### Finding the share of Al replaced by Ga that gives AlInAsP (R3m) the desired maximum zone-centre vibration frequency

The aim here is to find the share of Al replaced by Ga at which the maximum zone-centre vibration frequency of AlInAsP (R3m) reaches 363.0 cm⁻¹ within 3.0 cm⁻¹, using PBEsol calculations in the unnamed plane-wave code. Runs are available at 0, 33.3, 66.7 and 100 % and at no other settings, which means the setting in question can only be one of these.

The search begins at 0 %, where the result is 377.8 cm⁻¹.

With the first run placed at an extreme setting and its result too high, the remaining choices all lay on one side of it. The search therefore continued with 33.3 %, and the result there was 372.0 cm⁻¹.

Drawing a straight line through the two most recent points puts the target at roughly 85 %, and the run at 100 %, the nearest available setting, yields 315.8 cm⁻¹.

The runs at 33.3 % and 100 % fall on either side of the target, and a run at 66.7 %, between them, gives 361.4 cm⁻¹.

That is close enough to 363.0 cm⁻¹ to fall within the tolerance, and no further runs were needed.